For BePbAs2 (R3m), the share of As replaced by P is sought at which the density equals 6.014 g/cm³ to within 0.050 g/cm³. Each run uses PBEsol in the unnamed plane-wave code. Calculations are available only at 0, 25, 50, 75 and 100 %.

We start at 0 %, which gives 6.570 g/cm³. With the extreme setting already giving too high a value, only settings in one direction are left to test. Next is 25 %, with a result of 6.343 g/cm³. A straight line through the two latest runs meets the target at roughly 61 %. The next run is therefore at 50 %, the nearest available setting, giving 6.106 g/cm³.

The target is not yet reached in this direction. At 100 %, further on, the value is 5.569 g/cm³. The runs at 50 % and 100 % lie on either side of the target. At 75 %, between them, the value is 5.849 g/cm³. Between the adjacent settings 50 % and 75 % the result crosses 6.014 g/cm³, but neither run is within the tolerance. Of the two, 50 % comes closest with 6.106 g/cm³. Interpolating linearly, the target would be reached near 59 %.